Which of 14 crystals of space group R-3m has a density of 21.0 g/cm³, within 0.4 g/cm³? Candidates are calculated one at a time with LAK in VASP 6.6.1.

Known mean atomic mass for all candidates:

```json
[
  {"candidate": "PtIr", "mean atomic mass (u)": 193.7},
  {"candidate": "GeSb2S4", "mean atomic mass (u)": 63.5},
  {"candidate": "Ba2NCl", "mean atomic mass (u)": 81.0},
  {"candidate": "CoAgO2", "mean atomic mass (u)": 49.7},
  {"candidate": "GaP", "mean atomic mass (u)": 50.3},
  {"candidate": "TiTaC2", "mean atomic mass (u)": 63.2},
  {"candidate": "NaLiCl2", "mean atomic mass (u)": 25.2},
  {"candidate": "AlP", "mean atomic mass (u)": 29.0},
  {"candidate": "TaCuN2", "mean atomic mass (u)": 68.1},
  {"candidate": "ZrCdN2", "mean atomic mass (u)": 57.9},
  {"candidate": "Zr5C2N3", "mean atomic mass (u)": 52.2},
  {"candidate": "CoPtO2", "mean atomic mass (u)": 71.5},
  {"candidate": "Sr2NCl", "mean atomic mass (u)": 56.2},
  {"candidate": "CoPdO2", "mean atomic mass (u)": 49.3}
]
```

Earlier results for crystals of space group R-3m indicate that those with a higher mean atomic mass mostly have a higher density, and the search uses this.

Run 1: CoPtO2, giving 11.0 g/cm³.

Since the value is too low, the next candidate is PtIr, whose mean atomic mass is higher (193.7 u). Result: 21.1 g/cm³.

With this crystal the target 21.0 g/cm³ is met, and the search ends after two runs.